Matching a target band gap within crystals that contain nitrogen

Which of these 11 crystals that contain nitrogen reaches a band gap of 1.098 eV (within 0.100 eV)? We check one candidate after another with LDA calculations in CP2K. The structures used here come from an earlier relaxation with PBE.

The mean atomic mass is already known for every candidate, as listed below.

| candidate | mean atomic mass (u) |
|---|---|
| Al2GaN3 (Pm) | 28 |
| VN (WC type) | 32 |
| Si3N4 (P6_3/m) | 20 |
| ScB4N5 (R3m) | 16 |
| YInN2 (I4_1/amd) | 58 |
| Sc4AlInN6 (C2/m) | 34 |
| YSc2AlN4 (I-4m2) | 33 |
| Y2Sc2Al3N7 (R-3m) | 32 |
| AlGa4SbN6 (P3m1) | 43 |
| Mn3SnN (R-3m) | 60 |
| La2ZrS2N2 (P-6m2) | 66 |

To choose among the candidates, we lean on earlier results for crystals that contain nitrogen. In those, a higher mean atomic mass mostly came with a smaller band gap. The first candidate is La2ZrS2N2, and its band gap comes out as 0.147 eV. Since that falls short, we go for a lower mean atomic mass. YInN2, with a mean atomic mass of 58 u, gives 1.078 eV. The result falls inside the tolerance, so this crystal is the one we were after.